Our target is a lattice parameter c of 8.154 Å for SrMg2Ag (P4/mmm), within 0.020 Å. We vary the share of Mg replaced by In and calculate each setting with PBEsol in the unnamed plane-wave code. Runs are available at 0, 25, 50, 75 and 100 % and at no other setting, so the answer must be one of these.

We start with 25 % and obtain 8.253 Å.

The result is above the target. To find the direction, we run at 0 % as well, and obtain 8.292 Å.

A linear estimate from the last two runs points to about 88 %. We run at 100 %, the closest setting we have, and get 7.914 Å.

The runs at 25 % and 100 % lie on either side of the target. We therefore calculate at 75 % and find 8.029 Å.

If we draw a straight line through the last two results, it hits the target near 48 %. At 50 %, the nearest setting, we obtain 8.156 Å.

With this value inside the tolerance, the search is complete after five runs.